## Finding the biaxial strain in the (001) plane at which Nb2AlCu (Pmmm) reaches the wanted density of states near the Fermi level

Using LAK in VASP, I looked for the biaxial strain in the (001) plane that brings the density of states near the Fermi level of Nb2AlCu (Pmmm) to 0.55 states/eV per atom, to within 0.01 states/eV per atom. The structures used here come from an earlier relaxation with r2SCAN, not with the method used for these values. Keep in mind that we can run it at -1, 0, +1 and +2 %, and at no other setting.

The first run, at 0 %, gave 0.51 states/eV per atom. This is below the target, but a single run doesn't show which way to move. A second run at -1 % gave 0.48 states/eV per atom. A straight line through the last two runs reaches the target at about +1.3 %. The nearest setting available is +1 %, which gave 0.55 states/eV per atom. This result is close enough to 0.55 states/eV per atom, so no further runs are needed. The search took three runs in total.